# Dependence of the lattice parameter c of Al3NiPt (P3m1) on pressure

This experiment determines, with LDA in SIESTA, the pressure at which Al3NiPt (P3m1) has a lattice parameter c within 0.01 Å of 4.97 Å. The available settings are limited to 0, 4, 8, 12 and 16 GPa, and each run uses one of these.

First setting: 0 GPa. Result: 5.01 Å.
At this stage the result is too high, and pressure usually shortens the lattice parameters. Setting 4 GPa is therefore run next. It gives 4.97 Å.
That lies within the tolerance, and no further runs are needed.